Goal: find the pressure that brings the density of MgAu (CsCl type) to 11.598 g/cm³ within 0.070 g/cm³, using PBEsol calculations in GPAW. Only the following settings can be run: 0, 5, 10 and 15 GPa.

A first calculation at 0 GPa yields 10.600 g/cm³.

The value so far is too low. Since pressure raises the density, I moved to 10 GPa, which gave 11.568 g/cm³.

This value is acceptable, and I stopped the search.